Finding the strain along [100] under uniaxial stress that gives Be3B2O6 (P4_2/mnm) its wanted mean nearest-neighbour distance

The task: find the strain along [100] under uniaxial stress that gives Be3B2O6 (P4_2/mnm) a mean nearest-neighbour distance of 1.5384 Å, within 0.0007 Å. We use PET-OMat-S+D3(BJ) in UPET 0.3.1. The available runs use -3, -2, -1 and 0 %, and nothing lies in between.

The first run, at 0 %, gives 1.5435 Å. At this point the value is too high. The next run uses −1 %, because stretching a crystal usually moves its atoms apart, and it gives 1.5388 Å. This lies within the tolerance, so the search stops after two runs.